### Screening crystals with the zinc-blende structure for a target cohesive energy

We looked for a crystal with a cohesive energy of 2.905 eV/atom, give or take 0.100 eV/atom, among 14 crystals with the zinc-blende structure. Candidates were calculated one by one with r2SCAN in VASP 6.6.1. Before these calculations, all structures had been relaxed with AFQMC. The table below gives the known mean atomic mass of each candidate.

| candidate | mean atomic mass (u) |
|---|---|
| GaP | 50.3 |
| BeTe | 68.3 |
| ZnTe | 96.5 |
| GaSb | 95.7 |
| SiGe | 50.4 |
| BP | 20.9 |
| CdTe | 120.0 |
| BeSe | 44.0 |
| GeC | 42.3 |
| CdSe | 95.7 |
| InP | 72.9 |
| MgS | 28.2 |
| MgO | 20.2 |
| GaAs | 72.3 |

In earlier results for crystals with the zinc-blende structure, the ones with a higher mean atomic mass have mostly had a lower cohesive energy. We use this to pick the next candidate.

The first candidate is GeC, with a cohesive energy of 5.356 eV/atom.

The result is above the target, so the next candidate should have a higher mean atomic mass. CdTe, with 120.0 u, comes out at 2.240 eV/atom.

A straight line through the last two results puts the target at a mean atomic mass of about 103.4 u. Of the crystals left, ZnTe comes nearest (96.5 u) and gives 2.440 eV/atom.

From the last two results, a straight line suggests a mean atomic mass of roughly 41.9 u. We try BeSe (44.0 u), the nearest remaining, and get 4.123 eV/atom.

Going by a linear estimate through the last two results, the target needs a mean atomic mass of about 82.0 u. Next is InP, closest at 72.9 u, which gives 3.275 eV/atom.

Too high. We move to a higher mean atomic mass and try GaSb (95.7 u), which gives 2.912 eV/atom.

That fits, so the search stops with this crystal.